Which of 11 crystals that contain aluminium has a minimum direct gap of 2.040 eV, to within 0.070 eV? The minimum direct gap is obtained candidate by candidate from vdW-DF-cx calculations in SIESTA. All structures had been relaxed with PBEsol prior to the calculations reported here. Already known for all candidates is the mean atomic mass, shown in the table below.

| candidate | mean atomic mass (u) |
|---|---|
| GaAlN2 (R3m) | 31 |
| Al2SiSnO6 (R3) | 30 |
| Al3As2P (P3m1) | 44 |
| HfAl2SnO6 (R3) | 45 |
| Sc4AlInN6 (Cm) | 34 |
| LaAlSi2O7 (C2) | 30 |
| AlGaIn2SbAs3 (Pmm2) | 84 |
| Al2S3 (Cc) | 30 |
| GaAlAs2 (I-42d) | 62 |
| GaAlP2 (I-42d) | 40 |
| Al2Se3 (Cc) | 58 |

Earlier calculations on crystals that contain aluminium indicate that mean atomic mass and minimum direct gap mostly move in opposite directions: a higher mean atomic mass usually accompanies a smaller minimum direct gap. The candidates are chosen accordingly. GaAlAs2 is taken first and gives 1.319 eV. The value lies below the target. The search therefore moves to HfAl2SnO6, with a lower mean atomic mass of 45 u, and obtains 3.007 eV. A linear estimate from the last two results puts the target near a mean atomic mass of 55 u. The nearest remaining candidate is Al2Se3, at 58 u, which yields 1.993 eV. With its result inside the tolerance, this crystal is the one sought, and no further candidates are examined.